Candidates: 15 crystals of space group P-6m2. Target: a Fermi velocity of 2.49 ×10⁵ m/s, within 0.30 ×10⁵ m/s. Method PBE, code unnamed, one candidate per run.

The table lists the mean nearest-neighbour distance of every candidate, taken from earlier calculations.

| candidate | mean nearest-neighbour distance (Å) |
|---|---|
| Cd2Bi | 3.1543 |
| NiRu3 | 2.6038 |
| HfWSi2 | 2.6184 |
| HfRuN2 | 2.2282 |
| BaTiN2 | 2.3818 |
| InCu2Sb | 2.6266 |
| TiNbC2 | 2.2403 |
| HfVN2 | 2.1469 |
| Co2SeS | 2.3712 |
| RhRu3 | 2.6502 |
| TaWSi2 | 2.5652 |
| NbCrC2 | 2.1194 |
| TaNbN2 | 2.2133 |
| ZrTaN2 | 2.2323 |
| Au2PtIr | 2.7994 |

Trend from earlier results, limited to crystals of space group P-6m2: larger mean nearest-neighbour distance, mostly higher Fermi velocity. Candidates are picked accordingly. Starting with NiRu3 gives a Fermi velocity of 4.04 ×10⁵ m/s. To bring the value down, BaTiN2 is taken next, with a smaller mean nearest-neighbour distance of 2.3818 Å. It gives 2.87 ×10⁵ m/s. A linear estimate from the last two results gives a mean nearest-neighbour distance of about 2.3097 Å. The closest remaining candidate is Co2SeS (2.3712 Å), which yields 2.63 ×10⁵ m/s. This is the crystal that was looked for, after three runs.